Searching crystals of two elements for a target minimum direct gap

The aim is to find, among 11 crystals of two elements, one whose minimum direct gap comes to 2.201 eV, within 0.060 eV. I ran rVV10 in VASP for one candidate at a time. For reference, this table shows the mean nearest-neighbour distance of each candidate from earlier calculations.

\begin{tabular}{lr}
\hline
candidate & mean nearest-neighbour distance (Å) \\
\hline
PS2 (C2/m) & 2.1160 \\
MoTe2 (R3m) & 2.7699 \\
SnS2 (P6\_3mc) & 2.6239 \\
ZnS (zinc blende) & 2.3636 \\
HC2 (P2\_1/c) & 1.2022 \\
WS2 (R3m) & 2.4429 \\
PbTe (rock salt) & 3.3047 \\
Se2C (Pa-3) & 1.7188 \\
WSe2 (P6\_3mc) & 2.5800 \\
PtS2 (CdI2 type) & 2.4343 \\
Bi2Te3 (R3m) & 3.1606 \\
\hline
\end{tabular}

The choice of candidates follows earlier results for crystals of two elements: there, those whose mean nearest-neighbour distance is larger mostly have a minimum direct gap that is smaller.

1. First I calculated ZnS and got 1.766 eV.
2. The value lies below the target, so I went on to PS2, whose mean nearest-neighbour distance is smaller (2.1160 Å). It gave 1.274 eV.
3. PS2 did not follow the rule of thumb: its result moved away from the target. So the mean nearest-neighbour distance is only part of the picture, and the search continued. Since the result was too low, the next candidate needed a smaller mean nearest-neighbour distance. I chose HC2, with 1.2022 Å, and got 2.398 eV.
4. That is too high, so I moved to a crystal with a larger mean nearest-neighbour distance: Se2C, at 1.7188 Å. It gave 2.227 eV.

Since this result is within the tolerance, I stopped here. This is the crystal the search was for.